Finding a crystal with a given ionisation energy among films with (001) faces

The target is an ionisation energy of 4.46 eV, within 0.10 eV. The candidates are 14 films with (001) faces. Each is calculated in turn with PBEsol in GPAW.

The mean nearest-neighbour distances below are taken from earlier calculations, one per candidate.

| candidate | crystal structure | film | mean nearest-neighbour distance (Å) |
|---|---|---|---|
| Na2AgCl3(001) | – | 8 Å, Na at the surface | 2.716 |
| MgO(001) | rock salt | 8.4 Å | 2.101 |
| MgSe(001) | rock salt | 8.2 Å | 2.669 |
| GeO2(001) | P4_12_12 | 7.2 Å | 1.733 |
| KClO4(001) | Pnma | 10.9 Å | 1.686 |
| CaSeO4(001) | I4_1/a | 8.7 Å | 1.784 |
| SnSe(001) | rock salt | 14.9 Å | 2.839 |
| TiO2(001) | Pnma | 13.5 Å | 1.836 |
| BaMoS4(001) | I4_1/a | 16.2 Å | 2.346 |
| CaBr2(001) | Pnnm | 10.8 Å | 2.802 |
| ZrHfO4(001) | P2_1 | 10.5 Å | 2.020 |
| LiBr(001) | rock salt | 13.8 Å | 2.659 |
| PbS(001) | rock salt | 8.9 Å | 2.851 |
| CaSO4(001) | Cmcm | 3.5 Å | 1.640 |

Earlier results for films with (001) faces show a pattern. Those with a larger mean nearest-neighbour distance mostly have a lower ionisation energy. This guides the choice.

1. We start with TiO2(001). The result is 6.65 eV.
2. The value is too high. We choose MgSe(001), whose mean nearest-neighbour distance is larger, at 2.669 Å. It returns 5.39 eV.
3. This is too high. So a crystal with a larger mean nearest-neighbour distance comes next. That is PbS(001), with a mean nearest-neighbour distance of 2.851 Å. It gives 4.42 eV.

This crystal fits. The search is complete after three runs.